It was to be found at which strain along [001] under uniaxial stress the density of ZrO2 (Pca2_1) comes to 6.030 g/cm³, within 0.006 g/cm³. For this, calculations were run with PBEsol in VASP 6.6.1. Only -1.2, 0, +1.2 and +2.4 % are available as settings for these runs.

A first run was made at -1.2 % and gave 6.109 g/cm³.

The run so far gave a value that is too high, and stretching a crystal usually lowers its density. This points towards 0 %, which was run next and gave 6.070 g/cm³.

A straight line through the last two runs reaches the target at about +1.2 %. The nearest available setting, +1.2 %, was run next and gave 6.032 g/cm³.

The target of 6.030 g/cm³ is met within the tolerance, so no further runs were needed.